So, for Ti5AlRuC3 (R3m): which strain along [0001] under uniaxial stress brings its mean nearest-neighbour distance to 2.253 Å, to within 0.001 Å? We'll work it out with PBE, using CP2K. The runs are limited to 0, +1, +2 and +3 %, with nothing in between.

At 0 %, the result is 2.243 Å.

So far the result is too low. The physics helps here: stretching a crystal usually moves its atoms apart. Following that, we pick +1 %, which comes out at 2.248 Å.

A linear estimate based on the last two runs says about +2.0 %. The nearest setting we have is +2 %, giving 2.253 Å.

That's within the tolerance of the target, so we can stop here.

Putting all of those runs in one place, in order, gives the following table.

| strain (%) | mean nearest-neighbour distance (Å) |
|---|---|
| 0 | 2.243 |
| 1 | 2.248 |
| 2 | 2.253 |